**Crystals of space group P-62m: selection by density**

This section searches 12 crystals of space group P-62m for a crystal with a density of 10.60 g/cm³, allowing a deviation of 0.30 g/cm³. Calculations with PBEsol in VASP are carried out for one candidate after another.

The table lists each candidate together with its mean atomic mass, which is already known.

```
candidate    mean atomic mass (u)
Hf3Bi2S3                   131.20
RbO                         50.73
InAg5                      109.03
KO                          27.55
NbN                         53.46
NaMg5                       24.09
CrGaP                       50.90
Mg2SnF6                     31.26
Mg4AsBr3Cl2                 48.28
Pd2Ge                       95.16
CsO                         74.45
Hf3Fe3Ge2Pb                117.27
```

Earlier results for crystals of space group P-62m indicate that the mean atomic mass and the density mostly rise together. Candidates with a higher mean atomic mass are therefore expected to have a higher density.

The calculation for RbO, the first candidate, gives 4.09 g/cm³. The value falls short of the target. The next choice is Hf3Fe3Ge2Pb, which has a higher mean atomic mass of 117.27 u, and the calculation gives 12.31 g/cm³. The last two results, joined by a straight line, indicate a mean atomic mass of about 103.43 u. The next candidate is therefore InAg5, whose mean atomic mass of 109.03 u is closest, and the calculation gives 10.46 g/cm³. This crystal meets the target of 10.60 g/cm³ within the tolerance, and the search ends after three runs.